The target is a lattice parameter a of 4.02 Å for Sb2Te2S (R3m), within 0.01 Å. The setting to vary is pressure. Each run uses PBE+D3(BJ) in VASP 6.6.1. The settings at which a calculation may be performed are restricted to 0, 1.5, 3 and 6 GPa.

The first run is at 0 GPa. It gives 4.14 Å. So far the result was too high. It is known that pressure usually shortens the lattice parameters. That pointed to 1.5 GPa as the next setting. The run gave 4.11 Å. A linear estimate from the last two runs points to about 6.0 GPa. The run at 6 GPa is the nearest possible. Its value is 4.02 Å. The target is met within the tolerance. That ends the search after three runs.